Among 10 films that contain oxygen, we looked for a crystal whose ionisation energy came to 6.13 eV, to within 0.20 eV, running r2SCAN in VASP 6.6.1 for one candidate at a time.

From earlier calculations we already had the mean nearest-neighbour distance of each candidate, listed below.

```
candidate       crystal structure    film  mean nearest-neighbour distance (Å)
SiGeN2O(010)                   Cc   8.5 Å                               1.6775
Cs2O(11-20)                  R-3m   8.3 Å                               2.6712
SnO2(001)                    Pbcn   7.9 Å                               2.0181
MgSiO3(0001)                  R-3   9.1 Å                               1.8039
Li5AlO4(010)                 Pmmn  12.8 Å                               1.8260
CsAuO(100)                   Cmcm   8.7 Å                               2.3364
Ta2CoO6(001)             P4_2/mnm   4.5 Å                               1.8677
Na2TeO3(100)                 Pma2  10.6 Å                               2.0373
Ta2O5(010)                   Cmmm  19.7 Å                               1.9326
CaLi2SiO4(100)              I-42m   7.6 Å                               1.7846
```

Earlier results for films that contain oxygen showed that those with a larger mean nearest-neighbour distance mostly had a lower ionisation energy. We used that to guide the choice.

We picked CsAuO(100) to start with, and it came out at 2.99 eV.

The value was too low. Next came Ta2CoO6(001), a crystal with a smaller mean nearest-neighbour distance (1.8677 Å), and it gave 8.06 eV.

The linear estimate from the last two results gave a mean nearest-neighbour distance of about 2.0461 Å for the target. Nearest among the rest was Na2TeO3(100), at 2.0373 Å, with a result of 4.20 eV.

A straight line through the last two results put the target at a mean nearest-neighbour distance of about 1.9525 Å. Of the crystals left, Ta2O5(010) came nearest, with 1.9326 Å, and it gave 5.87 eV.

Here is how this one ended. We were aiming for 6.13 eV, and by then the results and the search rule had narrowed the mean nearest-neighbour distance to the range from 1.8677 Å to 1.9326 Å. None of the candidates still untried fell inside it, so the search stopped. The closest value came from Ta2O5(010), with 5.87 eV.